Searching among crystals of four elements for a chosen band gap

Our question is which of 13 crystals of four elements has a band gap of 3.408 eV, allowing a tolerance of 0.200 eV. We calculate the band gap with r2SCANh in VASP 6.6.1, one candidate after another. For these calculations we started from crystal structures that had been relaxed with PBEsol. The table below gives the mean atomic mass of each candidate, a value we already know before the search begins.

<table>
<tr><th>candidate</th><th>mean atomic mass (u)</th></tr>
<tr><td>TaVIn2O8 (Amm2)</td><td>49.13</td></tr>
<tr><td>GaTlAsP (I-4m2)</td><td>95.00</td></tr>
<tr><td>K4AgAuP2 (Cm)</td><td>65.40</td></tr>
<tr><td>LaGdAs2O8 (I-4m2)</td><td>47.83</td></tr>
<tr><td>TiSnPb2O6 (Amm2)</td><td>67.70</td></tr>
<tr><td>CuPb2BrO2 (R-3m)</td><td>98.31</td></tr>
<tr><td>NaLiTa2O6 (R3)</td><td>48.78</td></tr>
<tr><td>BaCaLi2As2 (P-3m1)</td><td>56.86</td></tr>
<tr><td>Ba2ZrTiO6 (P4/mmm)</td><td>50.97</td></tr>
<tr><td>ScInSi2O7 (C2/c)</td><td>29.81</td></tr>
<tr><td>ZrSnPb2O6 (P4/mmm)</td><td>72.03</td></tr>
<tr><td>LiScTeS (Pmm2)</td><td>52.89</td></tr>
<tr><td>CsRbSnI6 (F-43m)</td><td>122.05</td></tr>
</table>

Earlier work on crystals of four elements shows a trend that helps here, since a higher mean atomic mass tends to come with a smaller band gap. Following this trend, we can pick the next candidate more sensibly.

For TaVIn2O8, the first candidate, the result is 4.596 eV. To bring the value down toward the target, we pick a crystal with a higher mean atomic mass, namely TiSnPb2O6 with 67.70 u. It yields 3.346 eV. This crystal therefore meets the target of 3.408 eV within the tolerance, and the search stops after two runs.